At which pressure does the basal-plane Drude plasma energy of Ti (hcp) reach 3.837 eV? We allow a tolerance of 0.020 eV and find the answer with r2SCAN calculations in the unnamed code. We cannot choose any setting we like here. The only ones we can run are 0, 3, 6, 9 and 12 GPa.

The search starts at 6 GPa, where the result is 4.002 eV.

This is too high. From one run alone we cannot tell which way to move, so a second run is made at 3 GPa. It gives 3.915 eV.

A linear estimate from the last two runs puts the target at about 0.3 GPa. The nearest setting we can use is 0 GPa, which gives 3.839 eV.

Because this is within the tolerance, the search is finished after three runs.